For 12 crystals of space group I-4m2, the minimum optical phonon frequency is calculated successively with PBEsol in VASP 6.6.1 until one is found with a value of 154.9 cm⁻¹, within 5.0 cm⁻¹.

The table below lists the volume per atom of every candidate, taken from earlier calculations.

\begin{tabular}{lr}
\hline
candidate & volume per atom (Å³) \\
\hline
Al2BSbAs2 & 21.52 \\
Al5SbAs2P2 & 23.04 \\
Zr2Mo2CN & 14.10 \\
Al2InN3 & 11.97 \\
TaAlO4 & 11.48 \\
In2AgAsSe2 & 27.67 \\
AlGa2Sb2P & 25.80 \\
Cd2HgSeS2 & 26.16 \\
WMoC & 12.15 \\
TiAl2Ag & 15.96 \\
MgCd2Te2S & 30.53 \\
Li2ScInO4 & 10.49 \\
\hline
\end{tabular}

Among crystals of space group I-4m2, previous calculations indicate that a larger volume per atom generally accompanies a lower minimum optical phonon frequency. The search is directed accordingly.

1. The search begins with In2AgAsSe2, for which the calculation gives 30.6 cm⁻¹.
2. Since the value falls short of the target, the search turns to a crystal with a smaller volume per atom, namely TaAlO4 (11.48 Å³). The result is 173.1 cm⁻¹.
3. A linear estimate from the last two results puts the target near a volume per atom of 13.55 Å³. Of the candidates still available, Zr2Mo2CN, at 14.10 Å³, is closest, and its calculation yields 128.0 cm⁻¹.
4. A linear estimate based on the last two calculations gives a volume per atom of approximately 12.54 Å³. The search continues with WMoC, whose volume per atom of 12.15 Å³ is the nearest available, and obtains 131.9 cm⁻¹.
5. As the result is too low, Al2InN3 is chosen next, its volume per atom of 11.97 Å³ being smaller. It produces 156.6 cm⁻¹.

With this value the search is complete, as this crystal meets the requirement.